# Screening of crystals of space group P3m1 for a wanted Fermi velocity

A Fermi velocity of 6.4 ×10⁵ m/s, to within 0.2 ×10⁵ m/s, is the aim of a search among 13 crystals of space group P3m1. Candidates are calculated one at a time with PBE in GPAW. Prior to these calculations, the structures had been relaxed with PBEsol.

The mean atomic mass of each candidate is already known and is listed below.

```
candidate  mean atomic mass (u)
NbWMo                       124
TiMoN                        53
BeGeBi2                     125
TiTaC                        80
InAuSb2                     139
LiVSO                        26
CoPdPt                      120
Cu2AsCl                      59
TiTaN2                       64
Co2RhIr                     103
HfCrN2                       65
TaSiC2                       58
NiIr2Ru                     136
```

The choice is guided by earlier results for crystals of space group P3m1, in which those with a higher mean atomic mass mostly have a higher Fermi velocity.

For CoPdPt, taken first, the Fermi velocity is found to be 3.9 ×10⁵ m/s. The value lies below the target. The next candidate, InAuSb2, has a higher mean atomic mass (139 u) and yields 6.5 ×10⁵ m/s. The target value of 6.4 ×10⁵ m/s is reached with this crystal, after two runs in total.